# Search for a given degree of spin polarisation near the Fermi level among crystals of space group R3m

For 11 crystals of space group R3m, the degree of spin polarisation near the Fermi level is calculated successively with r2SCAN in the unnamed plane-wave code until one is found with a value of 14 %, within 3 %. The crystal structures used in these calculations had previously been relaxed with PBE.

For all candidates, the mean atomic mass is available beforehand and appears in the table that follows.

| candidate | mean atomic mass (u) |
|---|---|
| Co3Ni2Pd2 | 72 |
| Ni2Pd2Pt3 | 131 |
| Co3Ni2Pt3 | 110 |
| Co3Cu2Pt3 | 111 |
| MnGaInO4 | 43 |
| Ti4CrFe2Ir | 68 |
| GaInCuO4 | 45 |
| ErTlTeSe | 145 |
| RuBiO3 | 72 |
| GaInFeO4 | 43 |
| CrCd2FePt2 | 120 |

In crystals of space group R3m, a higher mean atomic mass has usually been associated with a lower degree of spin polarisation near the Fermi level. This observation, limited to crystals of space group R3m, guides the order in which candidates are examined.

1. Starting with RuBiO3, the calculated degree of spin polarisation near the Fermi level amounts to 99 %.
2. Because this value is above the target, the next calculation concerns Ni2Pd2Pt3, whose mean atomic mass is higher, at 131 u. It returns 15 %.

This crystal thus satisfies the condition of the search, which ends here.